The aim is to find the strain along [100] under uniaxial stress at which Al2Ga2BiAs3 (Pm) has a mean nearest-neighbour distance of 2.5249 Å, within 0.0006 Å. Each run is a PBE calculation in VASP. No settings other than -1, -0.5, 0, +0.5 and +1 % can be run.

The search begins at 0 %, which gives 2.5226 Å. The current value is too low. Since stretching a crystal usually moves its atoms apart, the next run uses +0.5 %, which gives 2.5252 Å. That meets the target of 2.5249 Å. Search complete.